Finding the share of Se replaced by S at which ZnSe (zinc blende) has the required Young's modulus

At which share of Se replaced by S does the Young's modulus of ZnSe (zinc blende) reach 76 GPa, within 1 GPa? This is answered with PET-OMAD-S calculations in UPET 0.3.1. The accessible settings are limited to 0, 25, 50, 75 and 100 %, and no intermediate values can be run.

The search starts at 0 %, which gives 73 GPa.
Because the opening run used the extreme setting and fell short of the target, the remaining options all lie on one side of it. Next in line is 50 %, with a result of 80 GPa.
From a linear estimate through the last two runs, the target lies near 21 %. The run at 25 %, the closest available, gives 76 GPa.
This is within the tolerance of the target, and the search ends.

All runs described above are listed below in the order in which they were made.

| share replaced (%) | Young's modulus (GPa) |
|---|---|
| 0 | 73 |
| 50 | 80 |
| 25 | 76 |